Search among crystals that contain sodium for a target transverse speed of sound

A search was made among 9 crystals that contain sodium for a transverse speed of sound of 1.61 km/s, within 0.04 km/s, with each candidate calculated in turn using PET-MAD-S 1.6 in UPET. For each candidate, the mean nearest-neighbour distance obtained in earlier calculations is listed in the table that follows.

```
candidate          mean nearest-neighbour distance (Å)
NaCo2AgO4 (C2/m)                                  2.04
NaCu3S2 (C2/m)                                    2.37
NaAgBrCl (R3m)                                    2.83
NaSnN (P6_3mc)                                    2.29
KNaNiF6 (F-43m)                                   2.00
NaCu2SbS4 (I-42m)                                 2.38
Na2HCl (R-3m)                                     2.60
Ba2Na2CS (P-6m2)                                  2.83
Na2LiSb3S6 (P2/m)                                 2.65
```

Earlier results for crystals that contain sodium showed that those with a larger mean nearest-neighbour distance mostly had a lower transverse speed of sound, and this guided the choice of candidates.

Starting with NaCo2AgO4, the calculation gave 2.89 km/s. Being too high, the result led to the choice of NaAgBrCl, a crystal with a larger mean nearest-neighbour distance of 2.83 Å, which yielded 1.63 km/s. This crystal matched the target of 1.61 km/s, and the search ended after two runs.